The search concerns Cs3P2Cl9 (P-3m1) and asks which share of Cl replaced by Br brings its band gap to 2.34 eV, within 0.03 eV. The answer is obtained from HSE06@PBE calculations in GPAW. Structural relaxation had been performed separately, with r2SCAN, before the values reported here were computed. Calculations are available only at 0, 11.1, 44.4, 77.8 and 100 %.

The first run, at 11.1 %, gives 2.86 eV. Since the result exceeds the target and the direction of the dependence is not yet known, a further run follows at 44.4 %. The result there is 2.65 eV.

A straight line through the last two runs reaches the target at about 94 %. The nearest available setting lies at 100 %, where the result is 2.35 eV. This satisfies the tolerance. The search therefore ends, having required three runs in total.

The following table gives all runs in the order in which they were made.

```json
[
  {"share replaced (%)": 11.1, "band gap (eV)": 2.86},
  {"share replaced (%)": 44.4, "band gap (eV)": 2.65},
  {"share replaced (%)": 100, "band gap (eV)": 2.35}
]
```